# Candidate search by density across crystals of space group Imma

Target: a density of 5.481 g/cm³, within 0.100 g/cm³, among 12 crystals of space group Imma. Each candidate is calculated in turn with r2SCAN in VASP.

For guidance, the table gives the already known mean atomic mass of every candidate.

```
candidate  mean atomic mass (u)
Cd3SnTe4                    121
LaZrNO2                      55
PdSnS2                       72
AgBiI4                      137
HfSnSe4                     102
NbInTe4                     120
AlCoGe                       53
ScAlO3                       24
LaAlO3                       43
SiGe2                        58
YAlO3                        33
ZrTaW                       152
```

As earlier results for crystals of space group Imma show, a higher mean atomic mass usually means a higher density. Candidates are chosen with this in mind.

Starting with Cd3SnTe4 gives a density of 6.918 g/cm³. The value is above target. A lower mean atomic mass should help, so HfSnSe4 (mean atomic mass 102 u) was run next and gives 6.336 g/cm³. The next choice follows a straight line through the last two results, which reaches the target at a mean atomic mass near 74 u. Nearest remaining is PdSnS2 (72 u), with 5.484 g/cm³. Since this crystal fits, the search stops after three runs.